**Setting the pressure to obtain a given maximum zone-centre phonon frequency without LO shift for Sb (R-3m)**

The aim is to find the pressure that brings the maximum zone-centre phonon frequency without LO shift of Sb (R-3m) to 135.9 cm⁻¹ within 0.9 cm⁻¹. We calculate this with PBEsol in VASP 6.6.1. We compute this quantity only at 0, 1.5, 3 and 4.5 GPa.

The first run, at 0 GPa, gives 137.5 cm⁻¹. Because the first run sits at an extreme setting and its value exceeds the target, every remaining candidate lies on one side. The next run uses 3 GPa and yields 124.8 cm⁻¹. Since the results at 0 GPa and 3 GPa bracket the target, we choose 1.5 GPa, between them, and obtain 133.0 cm⁻¹. No setting meets the tolerance. The target of 135.9 cm⁻¹ lies between the results for the neighbouring settings 0 GPa and 1.5 GPa, but neither falls close enough. The closest is 0 GPa, with 137.5 cm⁻¹, and a straight line between the two results reaches the target at about 0.5 GPa.